Locating the strain along [0001] under uniaxial stress at which Zn2Cd2SeS3 (P3m1) reaches a set volume per atom

The question for Zn2Cd2SeS3 (P3m1) is which strain along [0001] under uniaxial stress gives a volume per atom of 22.859 Å³ within 0.006 Å³. Runs with PBEsol in Quantum ESPRESSO settle it. Only the settings 0, +0.5, +1 and +1.5 % can be computed, and the search is restricted to them.

At 0 %, the first result is 22.735 Å³. The value so far is too low. Since stretching a crystal usually gives it more volume, the next run moves to +1 %. It gives 22.811 Å³. Drawing a straight line through the last two points gives about +1.63 %. The nearest setting we can use, +1.5 %, yields 22.855 Å³. This meets the target: at +1.5 % the value is 22.855 Å³, after three runs.